The question was at which biaxial strain in the (010) plane the density of MgCd5S6 (Cm) reaches 4.447 g/cm³, to within 0.007 g/cm³. I've tried to answer it with PET-MAD-S 1.6+D3(BJ) calculations in UPET. The set-up only allows runs at -3.6, -2.4, -1.2 and 0 %, so I can't check any intermediate values.

Starting at −3.6 %, I obtained 4.550 g/cm³. So far the value had come out too high. As stretching a crystal usually lowers its density, the sensible next step was −2.4 %, and that run gave 4.497 g/cm³. A straight line through the last two runs reaches the target at about −1.3 %. The nearest available setting is −1.2 %, which gave 4.447 g/cm³. That falls within the tolerance, so no further runs were needed.

For reference, here are all the runs described above, in the order I did them.

```
strain (%)  density (g/cm³)
−3.6                  4.550
−2.4                  4.497
−1.2                  4.447
```